The question here is which strain along [110] under uniaxial stress sets the band gap of SrSnO3 (I4/mcm) to 3.71 eV, within 0.01 eV, and we answer it with HSE06 calculations in VASP. Calculations are possible at -3.6, -2.4, -1.2 and 0 % and at no intermediate or further settings.

We start at 0 % and obtain 3.53 eV.

A first result below the target at the outermost setting leaves only one direction open. The search therefore turns to -2.4 % and finds 3.71 eV. This lies within the tolerance of the target, so the search ends.